### Dependence of the density of TaNbV3Mn (R3m) on biaxial strain in the (0001) plane

At which biaxial strain in the (0001) plane does TaNbV3Mn (R3m) attain a density of 9.028 g/cm³, within 0.020 g/cm³? The question was addressed by a series of PBE calculations in CP2K 2026.2. Only the settings -2, -1, 0, +1 and +2 % can be used for the runs.

An initial calculation at 0 % resulted in 9.116 g/cm³. As the result is too high and stretching a crystal usually lowers its density, the search was moved accordingly. With +2 %, 8.946 g/cm³ was obtained. From a straight line through the last two points, the target is expected at approximately +1.0 %, so the nearest available setting, +1 %, was used next, giving 9.029 g/cm³. The required value of 9.028 g/cm³ is reproduced within the tolerance. No further settings were tried.